**Longitudinal speed of sound screening across crystals that contain aluminium**

Among 14 crystals that contain aluminium, I searched for a longitudinal speed of sound of 5.140 km/s within 0.200 km/s, running MACE-MPA-0 in MACE for one candidate at a time. For guidance, the known mean atomic mass of every candidate is listed below.

```json
[
  {"candidate": "SrTiAl2O6 (P4/mmm)", "mean atomic mass (u)": 29},
  {"candidate": "YScAlInN4 (Cm)", "mean atomic mass (u)": 41},
  {"candidate": "ScAlGa6In4N12 (Cm)", "mean atomic mass (u)": 47},
  {"candidate": "GaAlN2 (P3m1)", "mean atomic mass (u)": 31},
  {"candidate": "Na2Al3AgO6 (C2/c)", "mean atomic mass (u)": 28},
  {"candidate": "Al2GaBSb4 (Pmm2)", "mean atomic mass (u)": 78},
  {"candidate": "Al2Ga3Sb2As3 (R3m)", "mean atomic mass (u)": 73},
  {"candidate": "ScAlCu2O4 (P2/m)", "mean atomic mass (u)": 33},
  {"candidate": "AlFe3N4 (R3m)", "mean atomic mass (u)": 31},
  {"candidate": "ScAlGa2In4O12 (P1)", "mean atomic mass (u)": 43},
  {"candidate": "Al2GaIn3Sb6 (P31m)", "mean atomic mass (u)": 100},
  {"candidate": "AlCdNi6C2 (P4/mmm)", "mean atomic mass (u)": 52},
  {"candidate": "Al2Ga3InSb6 (P3m1)", "mean atomic mass (u)": 92},
  {"candidate": "Al2GaAsP2 (Cm)", "mean atomic mass (u)": 43}
]
```

Among crystals that contain aluminium, a higher mean atomic mass has mostly gone with a lower longitudinal speed of sound in earlier results, so the search uses that.

ScAlCu2O4 first: 6.947 km/s. Too high, so next a crystal with a higher mean atomic mass: Al2Ga3Sb2As3 (73 u), which gives 4.390 km/s. Fitting a line through the last two results gives a mean atomic mass of roughly 61 u. Of the remaining crystals, AlCdNi6C2 comes closest with 52 u, and gives 5.829 km/s. Result after three runs: no hit. Based on the values so far and the search rule, the crystal being sought should have a mean atomic mass between 52 u and 73 u, but none of the untried candidates falls in that range. Closest was AlCdNi6C2 at 5.829 km/s.